The task is to find, among 14 crystals that contain cadmium, a crystal with a formation energy of -0.2598 eV/atom to within 0.0600 eV/atom. Each candidate is calculated in turn with PBE in VASP 6.6.1. Each candidate's mean atomic mass, already known, appears in the table below.

| candidate | structure | mean atomic mass (u) |
|---|---|---|
| Ba3V2CdO9 | P-3m1 | 51.35 |
| Be2CdHgS4 | P3m1 | 57.41 |
| ZnCd2SeS2 | Imm2 | 72.22 |
| Cd5Se4S | R3m | 91.00 |
| Mg5CdTe3Se2S | Cm | 67.23 |
| MgZnCd2O4 | Pmmm | 47.31 |
| Cd2As3I | C2/c | 96.08 |
| ZnCdCu2O4 | P4/mmm | 46.11 |
| ZnCdPt2 | P4/mmm | 141.99 |
| CdCo2Si | P4/mmm | 64.59 |
| ZnCd2Te3 | I-4m2 | 112.17 |
| Mg2ZnCdO4 | I4/mmm | 36.30 |
| MgCdPCl | Pmm2 | 50.78 |
| MgCd4TeS4 | I-4m2 | 72.98 |

For crystals that contain cadmium, earlier results indicate that the formation energy is mostly higher where the mean atomic mass is higher, and the search made use of this.

Starting with Mg5CdTe3Se2S, the calculated formation energy is -0.9537 eV/atom. To raise the result, we choose a crystal with a higher mean atomic mass, Cd2As3I at 96.08 u, which gives -0.2448 eV/atom. That places it within the tolerance, and the search concludes after two runs.